The question was which of 13 crystals that contain arsenic reaches an effective electron mass of 0.56 mₑ within 0.02 mₑ, and we answered it by calculating one candidate at a time with PBE in GPAW. For each candidate the minimum direct gap is already known from earlier calculations:

```
candidate	structure	minimum direct gap (eV)
AlIn2As2P	I-4m2	0.5
CsAsH2O4	P2_1	3.9
BiSbAs2O10	P-1	1.1
Al5Ga3As8	P3m1	0.8
Al2Ga2SbAs3	P-4m2	0.6
Ba3AlAs3	Cmce	0.7
RuOsAs4	P2/m	0.8
RuAsP	Pmn2_1	0.9
Mg2SiSnAs4	C2	0.8
LiGaAsI	R3m	0.7
Ca2Mg4Bi3As	Cm	0.5
AlGa2As2P	P3m1	0.8
Al2AsP	R3m	2.1
```

For crystals that contain arsenic, earlier results show a larger effective electron mass mostly where the minimum direct gap is larger, so this trend guides the search.

For Al2Ga2SbAs3, the first candidate, the effective electron mass is 0.05 mₑ. Since the result is too low, we chose Al2AsP, whose minimum direct gap is larger at 2.1 eV, and obtained 0.33 mₑ. Too low, so a larger minimum direct gap was needed next. CsAsH2O4, with a minimum direct gap of 3.9 eV, yields 0.57 mₑ. The result falls within the tolerance, so this is the crystal the search was looking for.